Searching crystals of three elements for a target bulk modulus

We search among 11 crystals of three elements for one with a bulk modulus of 43 GPa within 6 GPa, computing one candidate at a time with r2SCAN in the unnamed code.

For each candidate, the shortest interatomic distance is known from earlier calculations. The table lists these values.

| candidate | shortest distance (Å) |
|---|---|
| PbTiO3 (cubic perovskite) | 1.968 |
| CsSrF3 (cubic perovskite) | 2.382 |
| LiNbO3 (R-3c) | 1.962 |
| BaTiO3 (Amm2) | 1.853 |
| CsPbCl3 (cubic perovskite) | 2.837 |
| BaTiO3 (R3m) | 1.872 |
| CuInS2 (chalcopyrite) | 2.311 |
| BaZrO3 (cubic perovskite) | 2.102 |
| BaSnO3 (cubic perovskite) | 2.066 |
| CsPbI3 (cubic perovskite) | 3.167 |
| PbZrO3 (Amm2) | 2.016 |

Among crystals of three elements, a larger shortest interatomic distance has mostly gone together with a lower bulk modulus in earlier results, and the search makes use of this. We start with PbZrO3. The calculation gives 132 GPa. Too high. Next comes CsPbCl3, with a larger shortest interatomic distance of 2.837 Å. We obtain 25 GPa. Since the result is too low, we go to a smaller shortest interatomic distance: CsSrF3, at 2.382 Å, gives 45 GPa. The value meets the target of 43 GPa within the tolerance, so this crystal is the one we want.